For TiO2 (I4_1/amd), the pressure is sought at which the isotopically pure lattice thermal conductivity at 300 K equals 8.7 W/(m K) within a tolerance of 0.1 W/(m K). The isotopically pure lattice thermal conductivity at 300 K is calculated with PET-OMAD-S using UPET. Calculations are available only at 0, 1.5, 3 and 4.5 GPa.

At 1.5 GPa, the starting point, the calculation gives 9.1 W/(m K).
This is above the target. As a single run does not show which direction to take, a second run is made at 3 GPa. It gives 9.5 W/(m K).
The last two results, joined by a straight line, point to about 0.0 GPa. The nearest available setting is used, at 0 GPa, and gives 8.7 W/(m K).
This satisfies the tolerance. The search therefore ends, having required three runs in total.